We want to find the pressure that brings the maximum zone-centre phonon frequency without LO shift of CsBr (CsCl type) to 123.6 cm⁻¹, give or take 2.0 cm⁻¹, using r2SCAN+D3(BJ) in VASP. Runs can be done at 0, 1.5, 3 and 6 GPa, but not at any setting in between or beyond.

A first calculation at 1.5 GPa yields 93.5 cm⁻¹. Since the result is too low and the direction is not yet known, we make a second run at 6 GPa. The result is 122.8 cm⁻¹. That falls close enough to 123.6 cm⁻¹, and the search is done.